### Selecting from crystals that contain cobalt by degree of spin polarisation near the Fermi level

This search asks which of 9 crystals that contain cobalt reaches a degree of spin polarisation near the Fermi level of 58.83 %, within 3.00 %. The degree of spin polarisation near the Fermi level is computed for a single candidate at each step, with TPSS in VASP. Before these calculations, all structures had been relaxed with r2SCAN. Here are the candidates together with their known mean atomic mass.

```
candidate    structure  mean atomic mass (u)
CoNi2Pt3Si3      I-4m2                    94
CoNi2Ir3Si3       P3m1                    93
Co4PtGe          P-6m2                    84
Y3CoO6           P-62m                    42
CoCu2Sn        Heusler                    76
Ba2CoWO6         Fm-3m                    61
CoWPb2O6         Fm-3m                    75
La2TiCoO6        Fm-3m                    48
In2Co3Bi2         C2/m                   118
```

In earlier results for crystals that contain cobalt, mean atomic mass and degree of spin polarisation near the Fermi level mostly move in opposite directions: a higher mean atomic mass tends to mean a lower degree of spin polarisation near the Fermi level.

The first candidate is CoNi2Ir3Si3, with a degree of spin polarisation near the Fermi level of 18.17 %. That is too low, so the next candidate should have a lower mean atomic mass: CoWPb2O6, with 75 u. It gives 99.96 %. A linear estimate from the last two results points to a mean atomic mass near 84 u. Among those left, Co4PtGe is closest with 84 u, and its result is 57.31 %. This crystal is the one we were looking for, and the search stops here.